Among 11 crystals of space group Im-3m, the aim is to find one with a shear modulus of 82.2 GPa, within 3.0 GPa, calculating one candidate at a time with PET-OMAD-S in UPET 0.3.1.

Listed in the following table is the volume per atom of each candidate, as obtained in earlier calculations.

| candidate | volume per atom (Å³) |
|---|---|
| RuOs3Si4 | 12.56 |
| YSc3Ag4 | 20.26 |
| Al4Ru3Os | 13.22 |
| Y4Cu3Ir | 19.79 |
| Y3ScCu4 | 19.20 |
| Sc3AlIr4 | 15.43 |
| Al3GaIr4 | 13.45 |
| Ru3OsSi4 | 12.40 |
| Al4Ni3Rh | 12.18 |
| Sc4Ag3Rh | 18.38 |
| Sc4CuRu3 | 15.97 |

Earlier results for crystals of space group Im-3m show that those with a larger volume per atom mostly have a lower shear modulus. This guides the choice among the candidates. The first candidate is RuOs3Si4, with a shear modulus of 128.5 GPa. To bring the value down, the next candidate is Sc3AlIr4, whose volume per atom is larger at 15.43 Å³. The result is 84.1 GPa. With this result inside the tolerance, the search among crystals ends after two runs.